## A wanted lattice parameter a for Ti2Si3Ge (C2), reached by changing the share of Ti replaced by Ta

This search looks for the share of Ti replaced by Ta that gives Ti2Si3Ge (C2) a lattice parameter a of 4.8760 Å, within 0.0005 Å. All runs use PET-OMat-S in UPET 0.3.1. The choice is limited to 0, 25, 50, 75 and 100 %. Runs at other settings are not possible.

Starting point: 75 %. Result: 4.8881 Å. This is too high. One run does not show which way to go, so a second run is made at 25 %. It gives 4.8746 Å.

Since the target is between the values at 25 % and 75 %, the run goes to 50 %. It gives 4.8759 Å. This is within the tolerance. The search ends here.